Task: find the thickness of a film with (11-20) faces at which the mean nearest-neighbour distance of NbVC2 (P-6m2) reaches 1.954 Å within 0.005 Å, using PBEsol calculations in VASP 6.6.1. Only the settings 4.5, 6.1, 7.6 and 9.1 Å are available for runs.

First, at 6.1 Å, the result is 1.919 Å.
Too low, but which way to go is not yet known. At 4.5 Å: 1.872 Å.
Reversing direction, the run at 9.1 Å gives 1.973 Å.
The target lies between the results at 6.1 Å and 9.1 Å, so 7.6 Å comes next and gives 1.954 Å.
The result is close enough to 1.954 Å, so the search is complete after four runs.